Using PBE+SOC in the unnamed plane-wave code, we calculate the density of states near the Fermi level of 10 crystals of two elements one at a time until one lies within 0.050 states/eV per atom of 0.282 states/eV per atom.

The table below lists the volume per atom of each candidate from earlier calculations.

```json
[
  {"candidate": "TaRe (Cmmm)", "volume per atom (Å³)": 16.403},
  {"candidate": "TaNb (Cmmm)", "volume per atom (Å³)": 18.220},
  {"candidate": "TaSi2 (I4/mmm)", "volume per atom (Å³)": 14.743},
  {"candidate": "YbTe (rock salt)", "volume per atom (Å³)": 30.735},
  {"candidate": "NbN (rock salt)", "volume per atom (Å³)": 10.805},
  {"candidate": "ScN (rock salt)", "volume per atom (Å³)": 11.477},
  {"candidate": "AgAu3 (Cu3Au type)", "volume per atom (Å³)": 17.720},
  {"candidate": "TiGe (I-4m2)", "volume per atom (Å³)": 17.258},
  {"candidate": "ZrSi2 (I4/mmm)", "volume per atom (Å³)": 16.509},
  {"candidate": "BaSr3 (Fm-3m)", "volume per atom (Å³)": 56.337}
]
```

Earlier results for crystals of two elements suggest a rule. Those with a larger volume per atom mostly show a higher density of states near the Fermi level, and this steers the choice. Starting with TiGe, we get 0.384 states/eV per atom. This is too high, so the next candidate has a smaller volume per atom: TaSi2, with 14.743 Å³. It gives 0.279 states/eV per atom. The search ends with this crystal, which meets the target after two runs.